Which of 8 crystals of space group P4/nmm has a maximum zone-centre phonon frequency without LO shift of 232 cm⁻¹, within 6 cm⁻¹? Candidates are calculated one after another with PET-OMAD-S in UPET 0.3.1. Values of mean nearest-neighbour distance already calculated for the candidates are collected in the following table.

```
candidate	mean nearest-neighbour distance (Å)
NaZnSb	2.900
CsCdSb	3.211
NaZnP	2.640
WSe3	2.339
NaMgAs	2.777
NbAgSi2	2.623
CaZn2Pb2	2.874
NaZnAs	2.731
```

The choice is guided by a trend seen in earlier results for crystals of space group P4/nmm: as the mean nearest-neighbour distance rises, the maximum zone-centre phonon frequency without LO shift mostly falls.

First, NaZnSb is calculated. Its maximum zone-centre phonon frequency without LO shift is 186 cm⁻¹.

This is too low, so a crystal with a smaller mean nearest-neighbour distance is taken next: NaZnAs, with 2.731 Å. It gives 223 cm⁻¹.

A straight line through the last two results puts the target at a mean nearest-neighbour distance of about 2.690 Å. NaZnP comes nearest among those left (2.640 Å) and gives 296 cm⁻¹.

The search was ended without a match. From the results obtained and the rule applied in the search, the wanted crystal is expected to have a mean nearest-neighbour distance between 2.640 Å and 2.731 Å, but none of the untried candidates falls in this range. The closest value was found for NaZnAs, at 223 cm⁻¹.